The question: which of 13 crystals of space group Amm2 has an electronic permittivity of 6.4, within 0.2? The electronic permittivity is calculated with PBEsol in VASP, one candidate at a time. Earlier calculations give the band gap of each candidate. The table lists these values.

```
candidate  band gap (eV)
Y3BiS2O4           2.264
ScNbPb2O6          2.655
NbAlF8             4.309
NaNbO3             2.015
Y3BiSeSO4          1.972
Zr2HfTiO8          2.754
Ba2ZrTiO6          2.705
RbNaTa2O6          2.113
CaZr2PbO6          3.196
Ga3AlN4            2.200
Li2TaNbO6          3.388
Y3BiSe2O4          1.699
ZnSiO3             2.836
```

The trend holds within crystals of space group Amm2. Earlier results link a larger band gap to a lower electronic permittivity in most cases. So the band gap guides the choice.

1. First candidate: ZnSiO3, with an electronic permittivity of 2.9.
2. We are below the target. We pick a crystal with a smaller band gap. That is Y3BiSe2O4, with 1.699 eV, and it gives 7.4.
3. Drawing a straight line through the last two results gives about 1.952 eV for the band gap. Of those left, Y3BiSeSO4 (1.972 eV) is nearest: 7.1.
4. Linear estimate from the last two results: band gap about 2.609 eV. Closest remaining candidate ScNbPb2O6 (2.655 eV) gives 6.3.

That crystal meets the target of 6.4. The search ends after four runs.